At which biaxial strain in the (110) plane does the volume per atom of TiSiO4 (I-4) come to 21.07 Å³, within 0.01 Å³? We settle this by calculations with PET-OMat-S in UPET 0.3.1. Calculations are available only at the following settings: -0.5, 0, +0.5 and +1 %.

We begin at 0 % and obtain 20.97 Å³.

With the result too low, we can rely on a simple physical fact: stretching a crystal usually gives it more volume. The setting that this suggests next is +1 %, and it gives 21.07 Å³. The result lies within the tolerance of the target value, so no further runs are needed.